Goal: among 14 silver-doped crystals, one with a change in volume per atom of 3.2 %, within 0.2 %. I run PBE in VASP 6.6.1 on the candidates one after the other. The distance to the site's neighbours for every candidate is known from previous runs. Here they are:

```
candidate,crystal structure,defect,mean distance to neighbours (Å)
LiPt7,Fm-3m,"Ag-doped, cell of 32 atoms",2.80
ScCu2,I4/mmm,"Ag-doped, cell of 27 atoms",2.79
Mg4GeSnO8,P3m1,"Ag-doped, cell of 28 atoms",2.35
Nb3Pb,Pm-3n,"Ag-doped, cell of 32 atoms",2.95
AlMo3,Pm-3n,"Ag-doped, cell of 32 atoms",2.81
Pd,fcc,"Ag-doped, cell of 27 atoms",2.80
Mg4P2Se,P4/mmm,"Ag-doped, cell of 28 atoms",2.74
Mg3PbTe2Se2,R3m,"Ag-doped, cell of 32 atoms",2.92
Co3RhSi4,R3,"Ag-doped, +1.6% biaxial strain in the (0001) plane, cell of 32 atoms",2.66
Au2Bi,cubic Laves,"Ag-doped, cell of 24 atoms",3.33
ZnCdSeS,Pmm2,"Ag-doped, cell of 32 atoms",2.58
Zr2Pt2SiGe,R3m,"Ag-doped, cell of 24 atoms",2.70
Au,bcc,"Ag-doped, cell of 32 atoms",2.86
SrTi2PbO6,I4mm,"Ag-doped, cell of 40 atoms",2.65
```

Earlier results for silver-doped crystals show that those with a larger distance to the site's neighbours mostly have a smaller change in volume per atom. I use this to choose the next candidate. I started with Ag-doped ZnCdSeS and got -0.7 %. To bring the value up I chose Ag-doped Mg4GeSnO8, whose distance to the site's neighbours of 2.35 Å is smaller. Its result is 3.3 %. Close enough to 3.2 %. This is the one.